**Search for the share of Ta replaced by Ti that gives TaC (rock salt) the wanted transverse speed of sound**

Here the question is at what share of Ta replaced by Ti the transverse speed of sound of TaC (rock salt) comes to 6.16 km/s within 0.09 km/s, and it is answered by PBEsol calculations run in VASP 6.6.1. Only the settings 25, 50, 75 and 100 % were accessible in the calculations.

The search begins at 25 %, where the result is 4.33 km/s.

At the outermost setting the value already fell short of the target, which leaves settings on one side only. Of these, 50 % is run next, with a result of 4.79 km/s.

Since the previous step helped but fell short, 75 % is tried next and gives 5.19 km/s.

The last step went in the right direction but not far enough, so the next run is at 100 %, which gives 6.16 km/s.

With 6.16 km/s at 100 %, the target is met after four runs.

In the table that follows, each run mentioned above appears in the order in which it was performed.

```
share replaced (%)  transverse speed of sound (km/s)
25                                              4.33
50                                              4.79
75                                              5.19
100                                             6.16
```